A target formation energy among crystals that contain tungsten

We are looking for a crystal among 11 crystals that contain tungsten whose formation energy is 0.318 eV/atom to within 0.030 eV/atom. The formation energy is calculated for one candidate after another, using PBE in VASP. We do not need to calculate the mean atomic mass, because it is already known for all candidates, and the table lists it.

| candidate | structure | mean atomic mass (u) |
|---|---|---|
| Ta2Nb2WMoN6 | P-6 | 76.0 |
| WPb2 | P6_222 | 199.4 |
| Ta2Al9W | Fmmm | 65.7 |
| Hf3Zn4W3 | Amm2 | 134.9 |
| CoNiW2 | Pmmm | 121.3 |
| WN | rock salt | 98.9 |
| TaNb4W8Mo | Amm2 | 151.4 |
| CrWSb2 | P-6m2 | 119.8 |
| Sc9Co3WP | P6_3/mmc | 56.9 |
| WMoN2 | Imm2 | 77.0 |
| W3Mo5N8 | Cm | 71.5 |

To choose among the candidates, we relied on a trend seen in earlier results for crystals that contain tungsten: a higher mean atomic mass mostly goes with a higher formation energy.

We start with WMoN2. Its formation energy is -0.224 eV/atom. This is too low, so we next take a crystal with a higher mean atomic mass: CrWSb2, whose mean atomic mass is 119.8 u. It gives 0.508 eV/atom. A linear estimate from the last two results points to a mean atomic mass of roughly 108.7 u. Among the crystals not yet calculated, WN is nearest at 98.9 u, and we obtain 0.319 eV/atom. That matches the target of 0.318 eV/atom, and so this crystal is the one sought. The search took three runs in total.